### Finding a wanted density among crystals that contain silicon

The aim is to find, among 12 crystals that contain silicon, one with a density of 4.333 g/cm³ ± 0.300 g/cm³. Candidates are calculated one by one with TPSS in VASP.

The candidates and their known mean atomic mass are listed here.

| candidate | mean atomic mass (u) |
|---|---|
| HfSiC2 (P3m1) | 58 |
| Si7C (P-43m) | 26 |
| ZrSiC2 (P3m1) | 36 |
| VW3Si4Ge4 (Imm2) | 84 |
| CoIrSi2 (P4/mmm) | 77 |
| Pt4Si3Ge5 (P-43m) | 102 |
| Si7Sn (P-43m) | 39 |
| SiC (Cm) | 20 |
| BaSi2 (P6/mmm) | 64 |
| Mo3SiC4 (P-43m) | 45 |
| Mg6SiGe2 (Immm) | 35 |
| HfSiO4 (Imm2) | 45 |

Earlier data on crystals that contain silicon show a trend. A higher mean atomic mass mostly comes with a higher density. We start with CoIrSi2, which gives 10.788 g/cm³. The value is above the target, so we pick a lower mean atomic mass. Si7C has 26 u and gives 2.495 g/cm³. The linear estimate for the mean atomic mass is about 37 u. ZrSiC2 comes closest among the remaining candidates, at 36 u. Result: 4.438 g/cm³. This crystal matches the target. No further candidates are needed.